Finding the share of N replaced by As that gives GaN (wurtzite) the wanted bulk modulus

This search looks for the share of N replaced by As that brings the bulk modulus of GaN (wurtzite) to 130 GPa, within 10 GPa, using r2SCAN in VASP 6.6.1. We can run at 0, 16.7, 66.7, 83.3 and 100 %, nothing in between.

Run one is at 100 % and gives 72 GPa. First run at an end of the range: too low. Remaining settings all lie on one side, and 66.7 % is next, with 100 GPa. The last two runs give a linear estimate of about 31 %. Nearest available: 16.7 %, with 161 GPa. No setting meets the target of 130 GPa. The results of 16.7 % and 66.7 %, neighbouring settings, lie on either side of it, but neither is within the tolerance. Closest is 66.7 %, with 100 GPa. A straight line between the two results reaches 130 GPa at about 42 %.